Among 12 crystals that contain lithium, we look for a basal-plane Drude plasma energy of 5.165 eV, allowing 0.200 eV. Candidates are calculated one after another with PBEsol in the unnamed code. Earlier calculations provide the following volumes per atom for the candidates.

\begin{tabular}{lr}
\hline
candidate & volume per atom (Å³) \\
\hline
LiAgGe (P6\_3/mmc) & 16.35 \\
Na2Li (I4/mcm) & 31.74 \\
LiTiTe2 (P-3m1) & 22.29 \\
Li3Ga2 (R-3m) & 14.65 \\
LiPt (WC type) & 13.48 \\
SrLiO2 (P4/mmm) & 12.97 \\
LiMg (P4/mmm) & 19.88 \\
LiLaSi (P6\_3/mmc) & 22.40 \\
LiAg (WC type) & 15.77 \\
LiAu (NiAs type) & 18.05 \\
LiAlGa (P6\_3/mmc) & 16.63 \\
Li3Zn2 (R-3m) & 14.60 \\
\hline
\end{tabular}

We are guided by a trend from earlier results for crystals that contain lithium: a larger volume per atom mostly comes with a lower basal-plane Drude plasma energy.

The first candidate is LiAgGe, with a basal-plane Drude plasma energy of 5.768 eV. The value is above the target. The next candidate should have a larger volume per atom. LiAlGa has 16.63 Å³, and it gives 5.418 eV. To bring the value down, the search moves to a larger volume per atom and takes LiAu (18.05 Å³), which gives 3.696 eV. After three runs, the search ends without a match. The results so far, together with the rule guiding the search, place the wanted volume per atom between 16.63 Å³ and 18.05 Å³, but none of the untried candidates falls in that range. The closest result was that of LiAlGa, at 5.418 eV.